Among 10 crystals of space group P4/mmm that contain oxygen, we look for one with a density of 6.95 g/cm³, within 0.06 g/cm³. We calculate candidates one by one with SevenNet-l3i5 in SevenNet. We already know the mean atomic mass of every candidate, as the table shows.

| candidate | mean atomic mass (u) |
|---|---|
| SrAl2SnO6 | 35.6 |
| Sr2HfMnO6 | 50.5 |
| YCd4BiO4 | 81.2 |
| ScTaSn2O6 | 55.9 |
| Sr3Zr2HfO9 | 51.2 |
| SrZrTi2O6 | 37.1 |
| Zr3GeO8 | 39.5 |
| Ba2NbRuO6 | 56.5 |
| Ca2ZrHfO6 | 44.6 |
| BaCaSn2O6 | 51.1 |

For crystals of space group P4/mmm that contain oxygen, earlier results link a higher mean atomic mass to a higher density in most cases. We let this steer the search.

First we calculate Zr3GeO8, which gives a density of 6.01 g/cm³.

That is too low, so we turn to a crystal with a higher mean atomic mass: Ba2NbRuO6, with 56.5 u. It gives 6.75 g/cm³.

Too low. A higher mean atomic mass should help, so we try YCd4BiO4 (81.2 u) and get 6.96 g/cm³.

That value matches the target, 6.95 g/cm³, and the search ends after three runs.